The aim is a volume per atom of 34.3 Å³ for RbBr (rock salt), within 0.4 Å³, and the pressure needed for it is determined by calculation (PBEsol, VASP 6.6.1). The runs are limited to 0, 1.5, 3 and 4.5 GPa, and no other settings can be calculated.

A first run was made at 4.5 GPa, giving 33.0 Å³. It is known that pressure lowers the volume per atom. As the current value is too low, 1.5 GPa is chosen for the next run, and a value of 36.8 Å³ is obtained. A linear estimate from the last two runs places the target near 3.5 GPa. The closest available setting is 3 GPa, where 34.6 Å³ was obtained. This agrees with the target of 34.3 Å³ within the tolerance. The search is therefore completed, after three runs.